### Matching a required maximum atomic spin moment within a set of crystals that contain nickel

This search targets a maximum atomic spin moment of 1.7 μB (within 0.1 μB) among 10 crystals that contain nickel. I calculate candidates one by one with optB88-vdW in SIESTA 5.4.2. The structures used here had been relaxed beforehand with PBE, a different method.

From earlier calculations, I have the following values of density of states near the Fermi level for the candidates.

```
candidate,structure,DOS within 0.2 eV of the Fermi level (states/eV per atom)
Fe2Ni5Ir,I4/mmm,0.87
Co3Ni4Ag,P2/m,1.33
Co3Ni4Cu,P2/m,1.28
Ni3Pt,P2/m,1.41
Mn3CoNiPd,P4mm,0.53
Mn2Ni2N,Cmmm,0.74
MnNiAs2,P-3m1,0.60
Ni3Ir,R-3m,1.81
NiRu,Cmmm,1.83
NiPt,R-3m,1.52
```

Since earlier results for crystals that contain nickel mostly pair a higher density of states near the Fermi level with a smaller maximum atomic spin moment, I use the density of states near the Fermi level to pick which candidate to try. Ni3Ir is calculated first and gives 0.6 μB. Since the value is too low, the next candidate should have a lower density of states near the Fermi level. I take Ni3Pt (1.41 states/eV per atom), which yields 0.7 μB. The result falls short of the target. I therefore choose Fe2Ni5Ir, whose density of states near the Fermi level is lower at 0.87 states/eV per atom, and obtain 2.9 μB. From a linear estimate based on the last two results, I expect the target near a density of states near the Fermi level of 1.16 states/eV per atom. The nearest remaining candidate is Co3Ni4Cu, at 1.28 states/eV per atom, which yields 1.6 μB. I therefore take this crystal as the one I was looking for, since its result meets the target within the tolerance. In total I made four runs.